## Matching a wanted net spin moment per atom among films with (10-10) faces

Here the aim is to find, among 12 films with (10-10) faces, one with a net spin moment per atom of 1.245 μB, within 0.060 μB. The calculations use PBEsol in VASP 6.6.1 and cover one candidate at a time. The following table collects known values. It lists the mean nearest-neighbour distance of each candidate, as found in earlier calculations.

```
candidate,crystal structure,film,mean nearest-neighbour distance (Å)
CoNi2O3(10-10),P-3m1,5.0 Å,1.8175
FeSb(10-10),NiAs type,3.4 Å,2.5179
CoPd(10-10),R-3m,4.6 Å,2.4146
NiCu(10-10),R-3m,4.3 Å,2.3670
TiCoSi(10-10),P-62m,10.3 Å,2.3865
NbFe2(10-10),P6_3/mmc,4.1 Å,2.4268
Fe5Ge3Pb2(10-10),–,"7 Å, Pb at the surface",2.4463
MnBi(10-10),NiAs type,11.0 Å,2.7686
Ni(10-10),hcp,4.2 Å,2.3843
MnCrTe2(10-10),P-3m1,14.2 Å,2.7466
CoSn(10-10),P6/mmm,6.0 Å,2.5076
CrSb(10-10),NiAs type,10.3 Å,2.6822
```

Earlier results for films with (10-10) faces show that those with a larger mean nearest-neighbour distance mostly have a larger net spin moment per atom. This guides the choice.

The first candidate is TiCoSi(10-10). Its net spin moment per atom comes out as 0.118 μB. The value is too low. So the search moves to a larger mean nearest-neighbour distance. The next candidate is MnBi(10-10) (2.7686 Å), which gives 1.733 μB. By a linear estimate, the target needs a mean nearest-neighbour distance of about 2.6531 Å. Among the remaining crystals, CrSb(10-10) is closest (2.6822 Å). It gives 1.423 μB. Since this is too high, FeSb(10-10) is chosen next. Its mean nearest-neighbour distance, 2.5179 Å, is smaller. It gives 1.175 μB. The wanted mean nearest-neighbour distance lies between 2.5179 Å and 2.6822 Å, judging by the results and the rule that guided the search. No untried candidate falls in this range. The search therefore ends here, after four runs. The closest value was 1.175 μB, for FeSb(10-10).